## Mg2ZnCdO4 (P4/mmm): steering its minimum direct gap with the biaxial strain in the (100) plane

We look for the biaxial strain in the (100) plane that gives Mg2ZnCdO4 (P4/mmm) a minimum direct gap of 2.11 eV, within 0.01 eV, using PW91 calculations in SIESTA 5.4.2. The available runs cover -1.5, -1, -0.5 and 0 % and nothing in between.

The first run, at 0 %, gives 2.02 eV. The search began at one boundary of the settings, where the value proved too low. Moving to the only side left, it tries −0.5 % and finds 2.05 eV.

Drawing a straight line through the last two points puts the target near −1.50 %. The closest setting we can use is −1.5 %, and it yields 2.11 eV. The value meets the target of 2.11 eV within the tolerance. The search is complete after three runs.

Listed below, in order of execution, are the runs that the text has just walked through.

| strain (%) | minimum direct gap (eV) |
|---|---|
| 0 | 2.02 |
| −0.5 | 2.05 |
| −1.5 | 2.11 |